A target elastic constant C13 sought within crystals of space group P4mm

The aim is to identify, among 9 crystals of space group P4mm, one whose elastic constant C13 equals 76.6 GPa within 3.0 GPa. Each candidate is calculated separately in VASP 6.6.1 using PBE.

Previous calculations give the following values of the mean nearest-neighbour distance for the candidates.

| candidate | mean nearest-neighbour distance (Å) |
|---|---|
| K2Ca2AsP | 3.039 |
| Li2TaNbO6 | 1.942 |
| KNaHI | 2.656 |
| Ba2ZrTiO6 | 2.196 |
| KNbSO2 | 2.207 |
| CsNaHI | 2.717 |
| RbNaHI | 2.685 |
| Hf3TiCN3 | 2.192 |
| K2Ca2SbAs | 3.177 |

Earlier results for crystals of space group P4mm show that those with a larger mean nearest-neighbour distance mostly have a lower elastic constant C13. This trend guides the choice of the next candidate.

The initial calculation, for Hf3TiCN3, returns 108.0 GPa. Too high, so KNaHI is tried next, with a larger mean nearest-neighbour distance of 2.656 Å. Its result is 5.3 GPa. The straight line defined by the last two results meets the target at a mean nearest-neighbour distance of approximately 2.334 Å. The next calculation is therefore for KNbSO2, whose mean nearest-neighbour distance of 2.207 Å is the closest available, and it gives 35.0 GPa. This lies below the target. With its smaller mean nearest-neighbour distance of 2.196 Å, Ba2ZrTiO6 is calculated next and gives 78.7 GPa. The search ends with Ba2ZrTiO6, which gives 78.7 GPa and thus lies within the tolerance. In all, four runs were made.